# A search among crystals that contain yttrium for a prescribed volume per atom

This search examines 16 crystals that contain yttrium for a volume per atom of 21.13 Å³, with a tolerance of 0.40 Å³. Each candidate is calculated individually with PBE, using VASP 6.6.1.

Known values of the mean atomic mass are listed for each candidate in the table below.

```
candidate    structure  mean atomic mass (u)
Y2Fe17C2          C2/m                    55
Y12Co6Pb          Im-3                    86
Y2CoRh2Sn5      Cmc2_1                   104
YSc2Al2N5         Immm                    30
LaYAl4Rh6       P6/mmm                    79
YNiSi             Pnma                    59
YTaGe2O8         I-4m2                    45
Y3TaO7            Cmmm                    51
YAl2Ga4AsN8      I-4m2                    38
Y2InCo2         P4/mbm                    82
Y2Zr2O7          Fd-3m                    43
YFe2SiC           Cmcm                    48
YNi4SiGe          Pnma                    61
YMn11Re           Imm2                    68
Y8Co5C12          C2/m                    46
YAlGa3In3N8         Pm                    49
```

The choice of candidates is guided by earlier results for crystals that contain yttrium, in which a higher mean atomic mass mostly accompanies a larger volume per atom. LaYAl4Rh6 is calculated first. Its volume per atom is 17.40 Å³. Since the result is too low, the search moves to a higher mean atomic mass. The candidate Y2CoRh2Sn5, whose mean atomic mass is 104 u, gives 20.95 Å³. The search among the crystals is therefore complete, with this crystal meeting the target of 21.13 Å³.